Which biaxial strain in the (010) plane gives AlGa2InP4 (Cm) a mean nearest-neighbour distance of 2.3493 Å, to within 0.0030 Å? PET-MAD-S 1.6 runs in UPET 0.3.1 settle this. Runs are possible only at the following settings: -2, -1, 0, +1 and +2 %.

The search starts at 0 %, which gives 2.3785 Å. −1 % is chosen next, because the value is too high and stretching a crystal usually moves its atoms apart. It gives 2.3633 Å. Drawing a straight line through the last two results puts the target near −1.9 %. The run at −2 %, the nearest setting, gives 2.3489 Å. This matches the target of 2.3493 Å within the tolerance, so the search ends after three runs.